Among 15 crystals that contain bromine, one with an elastic constant C33 of 103.73 GPa within 3.00 GPa is sought. PBEsol calculations in SIESTA, one candidate at a time.

From previous calculations, the candidates have the following mean nearest-neighbour distances:

| candidate | mean nearest-neighbour distance (Å) |
|---|---|
| Li4BrN (R-3m) | 2.1199 |
| Ca2PBr (R-3m) | 2.8923 |
| Cs3RbIBrCl2 (P4/mmm) | 3.5131 |
| BaNa2BrN (P4/mmm) | 2.6521 |
| Ag2BrCl (R-3m) | 2.7666 |
| TlSbPBr (R3m) | 2.8998 |
| Cu2BrCl (R-3m) | 2.5517 |
| CsKBr2 (P-3m1) | 3.3715 |
| La2Br3F3 (P-6) | 2.7048 |
| La2I3Br3 (P-6) | 3.1797 |
| La2Br3Cl3 (P-6) | 2.9963 |
| RbAg3IBrCl2 (P4/mmm) | 2.9101 |
| Li4BrCl3 (R-3m) | 2.5789 |
| Na4LiBr5 (I4/mmm) | 2.8624 |
| Li6BrClO2 (P4/mmm) | 2.1084 |

Previous results for crystals that contain bromine mostly pair a larger mean nearest-neighbour distance with a lower elastic constant C33, and candidates are chosen accordingly.

Candidate 1 is La2Br3Cl3, with an elastic constant C33 of 66.02 GPa.

Since the result falls short, the next pick has a smaller mean nearest-neighbour distance: Li4BrN at 2.1199 Å, yielding 75.88 GPa.

Below the target, so a smaller mean nearest-neighbour distance is tried next. Li6BrClO2, at 2.1084 Å, gives 101.09 GPa.

This crystal is the one looked for, and the search ends here.